Among 11 crystals of space group I-4m2, the aim is one with a density of 5.12 g/cm³, within 0.07 g/cm³. Candidates are calculated one after another with GFN1-xTB in tblite.

Each candidate's mean atomic mass is known beforehand and listed here.

| candidate | mean atomic mass (u) |
|---|---|
| Si4GeC5 | 25 |
| Al3Ga2As4P | 55 |
| Si4PbC5 | 38 |
| AlGa2AsP2 | 51 |
| Ga2InAs3 | 80 |
| Ga7SbAs6 | 76 |
| Ge5Sn | 80 |
| NbSi4C5 | 27 |
| AlGa2P3 | 43 |
| Si4SnC5 | 29 |
| Si2Ge3Sn | 65 |

The choice of candidates rests on earlier results for crystals of space group I-4m2: those with a higher mean atomic mass mostly have a higher density. First candidate: AlGa2P3, giving 3.25 g/cm³. The result is below the target, so I took Ga2InAs3, with a higher mean atomic mass of 80 u. It gives 5.40 g/cm³. The linear estimate from the last two results is a mean atomic mass of about 75 u. The closest remaining candidate is Ga7SbAs6, at 76 u, giving 5.07 g/cm³. This is the crystal in question. The search is finished after three runs.